I ask at which biaxial strain in the (100) plane the volume per atom of NiPt3Si2Ge2 (Pm) reaches 15.01 Å³, within 0.02 Å³, and answer it with PBEsol calculations in VASP 6.6.1. Only the settings 0, +1, +2 and +3 % are open to calculation.

Beginning with 0 %, I get 14.85 Å³. Because stretching a crystal usually gives it more volume, a value that is too low tells me which side to search. I choose +1 % and obtain 15.00 Å³. This result lies close enough to 15.01 Å³, and the search ends after two runs.